### Looking for the right band gap among crystals of space group P-43m

There are 12 crystals of space group P-43m to choose from, and the target is a band gap of 4.2 eV, within 0.2 eV. Each candidate gets its own rSCAN calculation in VASP. Previous calculations supply the volume per atom for all of the candidates, collected here.

| candidate | volume per atom (Å³) |
|---|---|
| Ta4Fe4Bi3Sb | 18.06 |
| InAu4Pd7 | 19.44 |
| InB3N4 | 8.03 |
| Be4Te3Se | 21.21 |
| Ti4PdPt3Sn4 | 19.68 |
| ScIn3N4 | 15.30 |
| Ga4SbAs3 | 24.30 |
| Al4SbAs3 | 24.43 |
| LiBF4 | 9.43 |
| ScB3N4 | 7.79 |
| AlB3N4 | 6.94 |
| In4SbAs3 | 30.17 |

Earlier results for crystals of space group P-43m show that those with a larger volume per atom mostly have a smaller band gap, which helps guide the choice.

1. A calculation for Ga4SbAs3 opens the search and yields 0.4 eV.
2. Since the value is below the target, ScIn3N4 follows, its volume per atom of 15.30 Å³ being smaller. It returns 1.5 eV.
3. Below the target, then. Next in line is ScB3N4, chosen for its smaller volume per atom of 7.79 Å³, and it gives 3.3 eV.
4. To bring the value up, a crystal with a smaller volume per atom is chosen: AlB3N4, at 6.94 Å³. It gives 4.2 eV.

That matches the target of 4.2 eV, so this crystal is the one sought.